## Which pressure gives KLiTe (P4/nmm) the c-axis lattice thermal conductivity at 300 K we want?

I want the c-axis lattice thermal conductivity at 300 K of KLiTe (P4/nmm) to come to 2.6 W/(m K), within 0.1 W/(m K), and I search for the pressure that achieves this with PBEsol calculations in Quantum ESPRESSO. You can choose among 0, 1, 2 and 4 GPa, since these are the settings at which runs can be done.

I start at 0 GPa and get 1.4 W/(m K). Too low on the first run, at a setting that cannot be pushed further: so the remaining candidates all lie on one side. The next run uses 1 GPa and gives 1.8 W/(m K). That step was in the right direction, though too small. At 2 GPa, further along, I get 2.2 W/(m K). I keep going the same way, to 4 GPa, since the last step was right but too short. It yields 2.8 W/(m K). Neither 2 GPa nor 4 GPa gives a result within the tolerance, although they are neighbours and 2.6 W/(m K) lies between their results. There is no setting in between to try. The closest is 4 GPa, at 2.8 W/(m K), and a straight line between the two results suggests about 3.3 GPa.